Which of these 12 films with (10-10) faces has an electron affinity of 3.71 eV, within 0.05 eV? We find out by running HSE06 in VASP on one candidate at a time. Before these calculations, we relax the crystal structures with a different method, PBEsol. From earlier calculations we already have the band gap of each candidate, and we put them in a table.

```json
[
  {"candidate": "Ge(10-10)", "crystal structure": "P6_3/mmc", "film": "3.5 Å, H-capped", "band gap (eV)": 2.170},
  {"candidate": "SnC(10-10)", "crystal structure": "wurtzite", "film": "6.1 Å, H-capped", "band gap (eV)": 3.298},
  {"candidate": "Pb6SeS5(10-10)", "crystal structure": "P-3m1", "film": "10.9 Å", "band gap (eV)": 1.280},
  {"candidate": "Cd3TeSe2(10-10)", "crystal structure": "–", "film": "11 Å, Te at the surface", "band gap (eV)": 1.575},
  {"candidate": "ZnHgSe2(10-10)", "crystal structure": "P6_3mc", "film": "10.8 Å", "band gap (eV)": 1.300},
  {"candidate": "Ge3Sn(10-10)", "crystal structure": "P-3m1", "film": "14.4 Å, H-capped", "band gap (eV)": 0.794},
  {"candidate": "AlAs(10-10)", "crystal structure": "–", "film": "14 Å, As at the surface", "band gap (eV)": 2.147},
  {"candidate": "Sn3Se2S(10-10)", "crystal structure": "P-3m1", "film": "7.2 Å", "band gap (eV)": 1.144},
  {"candidate": "HgTe(10-10)", "crystal structure": "wurtzite", "film": "16.0 Å", "band gap (eV)": 0.778},
  {"candidate": "Zn3Se2O(10-10)", "crystal structure": "–", "film": "10 Å, O at the surface", "band gap (eV)": 2.163},
  {"candidate": "InP(10-10)", "crystal structure": "wurtzite", "film": "10.8 Å", "band gap (eV)": 1.798},
  {"candidate": "MgSn2Br6(10-10)", "crystal structure": "P-31m", "film": "12.3 Å", "band gap (eV)": 2.892}
]
```

We lean on a trend from earlier results. In films with (10-10) faces, the ones with a larger band gap mostly show a smaller electron affinity, and that tells us where to look.

The first candidate is MgSn2Br6(10-10), which gives 3.63 eV.

Too low. We move to a smaller band gap and take Ge(10-10), whose band gap is 2.170 eV. It gives 3.08 eV.

The result for Ge(10-10) moves away from the target, against the rule of thumb, so band gap is not all that matters. We keep searching. Since we're below the target, we try Cd3TeSe2(10-10), with its smaller band gap of 1.575 eV. It gives 3.95 eV.

Fitting a straight line to the last two results, we land at a band gap of roughly 1.739 eV. Among those left, InP(10-10) is closest with 1.798 eV, and it gives 3.73 eV.

This crystal fits 3.71 eV, and the search ends here after four runs.